This search determined the biaxial strain in the (0001) plane at which the volume per atom of VSnS4 (P3m1) equalled 19.706 Å³ within 0.030 Å³, using PBE+D3(BJ) in VASP. At no setting other than -1, -0.5, 0, +0.5 and +1 % was a run possible.

At 0 %, the starting point, the result was 19.851 Å³. It was known that stretching a crystal usually gives it more volume. As the value was too high, -1 % was chosen next, and it gave 19.573 Å³.

The straight line through the two most recent results crossed the target near -0.52 %. At -0.5 %, the nearest available setting, the result was 19.713 Å³. This was within the tolerance, and the search ended.